Problem: at which biaxial strain in the (0001) plane does the band gap of Al4Se3S (P3m1) reach 1.837 eV, within 0.020 eV? Calculations with HSE06@PBE in GPAW answer this. All structures come from an earlier relaxation with PBE+D3(BJ), a different method. At settings other than -3, -1.5, 0, +1.5 and +3 %, no runs are possible.

Run one is made at 0 % and gives 1.947 eV. The result lies above the target. To find the direction, a second run is made at +1.5 %: 1.844 eV. The search therefore ends here, after two runs, with a result close enough to 1.837 eV.